Using PET-OMat-S+D3(BJ) in UPET, runs at several settings of biaxial strain in the (001) plane are made until the volume per atom of Cd3Te2Se (Imm2) lies within 0.02 Å³ of 32.95 Å³. The setting must be one of 0, +0.75, +1.5 and +2.25 %, as no other runs are possible.

The first run, at 0 %, gives 32.60 Å³.

The value so far is too low. Since stretching a crystal usually gives it more volume, the next setting is +1.5 %, which gives 32.84 Å³.

Drawing a straight line through the last two results puts the target at about +2.19 %, so +2.25 % is run next and gives 32.94 Å³.

Here the result meets the target of 32.95 Å³ within the tolerance, and the search is finished.